Here we have 14 crystals of the CsCl type, and we look for one with an elastic constant C12 of 112.6 GPa, within 5.0 GPa. The elastic constant C12 is calculated for one candidate at a time with r2SCAN in the unnamed code. The table below lists the mean nearest-neighbour distance for each candidate, taken from earlier calculations.

| candidate | mean nearest-neighbour distance (Å) |
|---|---|
| CdAg | 2.896 |
| NiGe | 2.542 |
| ScRh | 2.780 |
| AlPd | 2.643 |
| MoSb | 2.861 |
| GaPd | 2.665 |
| YMg | 3.304 |
| BePd | 2.436 |
| LaMg | 3.443 |
| InPd | 2.829 |
| ScRu | 2.766 |
| ScCd | 3.050 |
| AlFe | 2.468 |
| YRh | 2.958 |

Here is a helpful pattern from earlier results: among crystals of the CsCl type, the elastic constant C12 mostly falls as the mean nearest-neighbour distance rises. So we let the mean nearest-neighbour distance guide our choice.

1. For YRh, the first one we try, the elastic constant C12 is 93.8 GPa.
2. That is too low, so next we try a crystal with a smaller mean nearest-neighbour distance: InPd, whose mean nearest-neighbour distance is 2.829 Å. It gives 121.2 GPa.
3. With a straight line through the last two results, the target should be at a mean nearest-neighbour distance of about 2.869 Å. Nearest to that among the rest is MoSb, at 2.861 Å, which gives 109.4 GPa.

MoSb meets the target with 109.4 GPa, after three runs.